This entry searches 9 crystals of three elements for a transverse speed of sound of 1.787 km/s, within 0.070 km/s. Each candidate is calculated in turn with PBEsol in SIESTA. The mean atomic mass of each candidate is already known and listed below.

| candidate | mean atomic mass (u) |
|---|---|
| AlInBi2 (R3m) | 140 |
| MnAuSb (I-4m2) | 125 |
| KZnF3 (cubic perovskite) | 32 |
| CaWS4 (I4_1/a) | 59 |
| BaNbO3 (cubic perovskite) | 56 |
| TiInCu2 (Heusler) | 72 |
| Li2InPb (Heusler) | 84 |
| Ca2PBr (R-3m) | 48 |
| Na3BiSe4 (I-43m) | 74 |

Earlier results for crystals of three elements show that a higher mean atomic mass mostly goes with a lower transverse speed of sound. This guides the choice of candidates. The first candidate is KZnF3. Its transverse speed of sound comes out at 3.124 km/s. The result is above the target. The next candidate should have a higher mean atomic mass. Li2InPb, at 84 u, gives 1.619 km/s. By a straight line through the last two results, the target lies at a mean atomic mass of about 78 u. Among those not yet calculated, Na3BiSe4 is closest, with 74 u. Its result is 1.335 km/s. Na3BiSe4 did not behave as the rule of thumb expects. Its result went further from the target. So the mean atomic mass alone does not decide. Since the result lies below the target, the next candidate should have a lower mean atomic mass. The choice is CaWS4 (59 u), giving 1.814 km/s. This is within tolerance. The search ends with CaWS4, at 1.814 km/s, after four runs.